Target: volume per atom of V2TeO2 (I4_1md) equal to 13.48 Å³, within 0.20 Å³. The pressure needed is found from PBEsol calculations in VASP 6.6.1. Calculations can be carried out at 0, 5, 10 and 15 GPa and at no other settings.

Run 1, at 15 GPa: 12.15 Å³. Result so far: too low. It is known that pressure lowers the volume per atom. Accordingly, 10 GPa was run next and gave 12.81 Å³.

The last two runs, joined by a straight line, put the target near 4.9 GPa. At 5 GPa, the nearest available setting, 13.54 Å³ is obtained. This meets the target of 13.48 Å³ within the tolerance. No further runs were made.